**Finding the biaxial strain in its plane that gives Ge2CO2 (single layer) the wanted mean nearest-neighbour distance**

At which biaxial strain in its plane does the mean nearest-neighbour distance of Ge2CO2 (single layer) reach 1.8273 Å, within 0.0020 Å? We answer this with calculations using PBEsol in Quantum ESPRESSO. The available settings are -3, -1.5, 0, +1.5 and +3 %, and runs can only be done at these values.

At +1.5 %, the first calculation gives 1.8444 Å.
The current result is too high. We can use what we know, namely that stretching a crystal usually moves its atoms apart, to pick 0 % as the next setting. It gives 1.8357 Å.
Following a straight line through the last two runs, the target should be at about -1.4 %. So we try -1.5 %, the nearest available setting, and get 1.8271 Å.
Good, that lies within the tolerance of the target value. The search ends here.